# Search over share of P replaced by As for a set band gap in MgP4 (P2_1/c)

Calculations with SCAN+rVV10, run in VASP 6.6.1, are used to find the share of P replaced by As at which MgP4 (P2_1/c) has a band gap of 0.780 eV to within 0.020 eV. The crystal structures had been relaxed beforehand with HSE06. No settings other than 0, 12.5, 50, 75 and 100 % are available for calculation.

The first run, at 75 %, gives 0.337 eV. The result falls short of the target. To find the direction, a second run is made at 50 %, which gives 0.375 eV. The last step went the right way but not far enough, so the next run is at 12.5 %. It gives 0.662 eV. Not yet far enough, so the search continues to 0 %, which gives 0.779 eV. This is within the tolerance, so the search ends.